The aim is to find the shear strain between [100] and [010] that gives ZrTi3Si4 (Pm) a mean nearest-neighbour distance of 2.470 Å, to within 0.001 Å. Runs with MACE-MPA-0 in MACE settle the question. Runs are available only at the following settings: 0, +1.8, +3.6 and +5.4 %.

The first run, at 0 %, gives 2.497 Å. A first run at the edge of the range gave too high a value. There is nothing further out to try, so the search moves inward to +1.8 %, which yields 2.489 Å. The last two runs, joined by a straight line, give an estimate of about +6.1 %. The next run therefore goes to +5.4 %, the nearest available setting, giving 2.470 Å. That falls within the tolerance, which completes the search in three runs.

The table below lists all of these runs in the order in which they were made.

```
strain (%)  mean nearest-neighbour distance (Å)
0                                         2.497
1.8                                       2.489
5.4                                       2.470
```